This entry determines, by LDA calculations in GPAW 26.7.0, the strain along [100] under uniaxial stress at which KLaTi2O6 (P4/mmm) attains a mean nearest-neighbour distance of 2.0679 Å within 0.0009 Å. Calculations can be done at -3, -1.5, 0, +1.5 and +3 % and at no other settings.

I start at 0 % and obtain 2.0734 Å.

So far the result is too high. It is known that stretching a crystal usually moves its atoms apart. This points me to -1.5 %, and that run gives 2.0681 Å.

This result lies close enough to 2.0679 Å, and the search ends after two runs.